## Determination of the strain along [0001] under uniaxial stress that yields a prescribed mean nearest-neighbour distance in CoPd (WC type)

For CoPd (WC type), the strain along [0001] under uniaxial stress giving a mean nearest-neighbour distance of 2.662 Å within 0.002 Å is searched for, using MACE-MPA-0 as implemented in MACE 0.3.16. The settings considered here are restricted to -1.5, -0.75, 0, +0.75 and +1.5 %.

A first calculation at 0 % gives 2.638 Å. It is known that stretching a crystal usually moves its atoms apart. With the current value too low, the calculation was therefore repeated at +0.75 %, which yielded 2.650 Å. From a straight line through the two most recent results, the target is expected at about +1.50 %. The run is made at +1.5 %, the nearest available setting, and gives 2.661 Å. The result is therefore sufficiently close to the target of 2.662 Å, and no further runs were needed.